**Finding the biaxial strain in the (0001) plane that gives ZrHfSeS3 (P3m1) a chosen band gap**

The question is which biaxial strain in the (0001) plane brings the band gap of ZrHfSeS3 (P3m1) to 0.613 eV, within 0.020 eV. Calculations with LDA in Elk answer it. These calculations start from structures relaxed with PBE+D3(BJ). Runs are possible only at 0, +1.2, +2.4 and +3.6 %.

First setting: 0 %. Result: 0.294 eV. The first setting lay at the edge of the range. The resulting value was too low. The search could only continue in one direction. It continued with +1.2 %. The value there is 0.469 eV.

A straight line through the last two results points to roughly +2.2 %. The next run uses +2.4 %, the nearest setting. It yields 0.608 eV. The value falls inside the tolerance. The search took three runs in all.